The question was which of 15 crystals that contain antimony reaches a minimum direct gap of 1.657 eV within 0.060 eV, and we answered it by calculating one candidate at a time with WC in GPAW. From earlier calculations, the candidates have the following values of volume per atom.

| candidate | structure | volume per atom (Å³) |
|---|---|---|
| BSbO4 | I-4 | 13.236 |
| Al3Sb2As | I-4m2 | 26.950 |
| Al2Ga2SbAs2P | Aem2 | 23.664 |
| ScSbO4 | Cmmm | 11.802 |
| AlIn2Sb2P | I-4m2 | 29.341 |
| LiBeSb | P6_3mc | 16.688 |
| NaMgSb | P4/nmm | 27.139 |
| ZrCoSb | half-Heusler | 18.235 |
| TiCoSb | half-Heusler | 16.467 |
| Ga4Sb2AsP | I-4 | 24.920 |
| CaMg2Sb2 | P-3m1 | 27.760 |
| B3SbAs2 | Imm2 | 14.924 |
| LiSbS2 | P3m1 | 24.665 |
| GaAlSb2 | P-4m2 | 28.812 |
| AlIn2Sb3 | P3m1 | 32.516 |

For crystals that contain antimony, earlier results show a smaller minimum direct gap mostly where the volume per atom is larger, so this trend guides the search.

We started with Ga4Sb2AsP, which gives 0.414 eV. This is too low, so we turned to a crystal with a smaller volume per atom: B3SbAs2, whose volume per atom is 14.924 Å³, gives 1.325 eV. The value is below the target, and the next candidate therefore has a smaller volume per atom. For ScSbO4, with 11.802 Å³, the result is 1.656 eV. The target, 1.657 eV, is thus matched within the tolerance, and the search ends with this crystal after three runs.